This section finds the biaxial strain in the (001) plane at which La2AlRuO6 (I4/m) has a strain normal to the plane of −0.769 %, within 0.080 %. The runs use PBEsol in Quantum ESPRESSO. Values can be obtained at -1, -0.5, +0.5 and +1 %, but not in between.

Starting at +0.5 %, the value is −0.388 %. So far the value is too high. It is known that a crystal that is stretched in a plane usually gets thinner across it. The search therefore moves to +1 %, which gives −0.761 %. That is within the tolerance, so no further run is needed.